Which of these 8 crystals of space group I4/m that contain sulfur reaches a formation energy of -1.0158 eV/atom, within 0.0400 eV/atom? We find out by running r2SCAN in VASP on one candidate after another.

Each candidate's mean atomic mass is known in advance, and the table lists it.

```
candidate    mean atomic mass (u)
Ag4TeS5                        72
In6TeSe2S12                    65
Mg5TeS4                        38
In6Te2SeS12                    67
Sr2CuSO6                       37
Nb5S4                          66
V5S4                           43
Ti5S4                          41
```

The choice is guided by earlier results for crystals of space group I4/m that contain sulfur, in which those with a higher mean atomic mass mostly have a higher formation energy.

Our first calculation, for Ag4TeS5, gives -0.0458 eV/atom. That is too high, so next we take a crystal with a lower mean atomic mass: Ti5S4, whose mean atomic mass is 41 u. It gives -1.4265 eV/atom. The value is too low. Going to a higher mean atomic mass, the next candidate is In6TeSe2S12 at 65 u, giving -0.4665 eV/atom. Since the result is above the target, we pick V5S4, with a lower mean atomic mass of 43 u. Result: -1.0473 eV/atom. That matches -1.0158 eV/atom within the tolerance, so this crystal is our answer.